Tuning the lattice parameter c of TaVO5 (I4mm) by pressure

Runs with PBE in SIESTA 5.4.2 determine at which pressure the lattice parameter c of TaVO5 (I4mm) comes to 9.0664 Å, within 0.0100 Å. The available settings are limited to 0, 2, 4 and 6 GPa.

At 0 GPa the result is 9.1648 Å.

So far the result is too high, and because pressure usually shortens the lattice parameters, the search moves to 4 GPa: 8.9723 Å.

By a straight line through the last two runs, the target lies near 2.0 GPa. At 2 GPa, the nearest available setting, the result is 9.0688 Å.

Result at 2 GPa: 9.0688 Å. This meets the target of 9.0664 Å.